Out of 11 crystals of two elements, we want the one with a mean nearest-neighbour distance of 2.699 Å, within 0.030 Å. Candidates are calculated in turn with PET-MAD-S 1.6, using UPET.

This table gives the known mean atomic mass for every candidate.

```
candidate           mean atomic mass (u)
Si3Ge5 (P3m1)                      55.93
TiZn (CsCl type)                   56.62
SiC3 (P-4m2)                       16.03
Ag3Sn (Fm-3m)                     110.58
Ti4Al3 (P6/mmm)                    38.92
Cu3Ge (Cu3Au type)                 65.82
RuB2 (Pmmn)                        40.90
Li2Au5 (C2/m)                     142.68
SiGe3 (P6_3mc)                     61.49
Ru2B3 (P6_3/mmc)                   46.91
Zr2N (rutile)                      65.48
```

Earlier results for crystals of two elements show that those with a higher mean atomic mass mostly have a larger mean nearest-neighbour distance. We use this to choose the next candidate.

For Ru2B3, the first candidate, the mean nearest-neighbour distance is 2.051 Å. Too low. We move to a higher mean atomic mass and take Li2Au5, with 142.68 u, which gives 2.715 Å. So this crystal is the one we were looking for.